Using SevenNet with SevenNet-l3i5, we search for the pressure at which KLaHf2O6 (Amm2) has a lattice parameter b of 5.789 Å, to within 0.004 Å. Runs can be done at 0, 2, 4 and 8 GPa, but not at any setting in between or beyond.

Our starting point is 0 GPa, which gives 5.812 Å.

So far the value is too high. Since pressure usually shortens the lattice parameters, the next setting to try is 2 GPa, which gives 5.787 Å.

This lies within the tolerance, and we stop here after two runs.

For exactly 5.789 Å, interpolation between the runs gives a setting of about 1.84 GPa.